The biaxial strain in the (0001) plane at which GaInSe2 (R3m) reaches a given mean nearest-neighbour distance

To find the biaxial strain in the (0001) plane at which GaInSe2 (R3m) has a mean nearest-neighbour distance of 2.5388 Å (within 0.0010 Å), calculations were run with LDA using CP2K 2026.2. Calculations exist at -2.4, -1.6, -0.8 and 0 %. Settings in between were not run.

At −1.6 %, the first calculation gives 2.5252 Å.

The current value is too low, and stretching a crystal usually moves its atoms apart. The search therefore moves to 0 %, which gives 2.5384 Å. That lies close enough to the target of 2.5388 Å, so no further runs are needed.